Calculations with LDA in the unnamed code tell us at which biaxial strain in the (001) plane the in-plane stress of LaPd2As2 (I4/mmm) equals 1.4 GPa within 0.3 GPa. The available runs use -2, -1, +1 and +2 %, and nothing lies in between.

The first run, at -2 %, gives -2.7 GPa. At this point the value is too low. The next run uses -1 %, because more stretching needs more tensile stress, and it gives -1.3 GPa. A straight line through the last two runs reaches the target at about +0.9 %. The nearest available setting is +1 %, and it gives 1.2 GPa. This lies within the tolerance, so the search stops after three runs.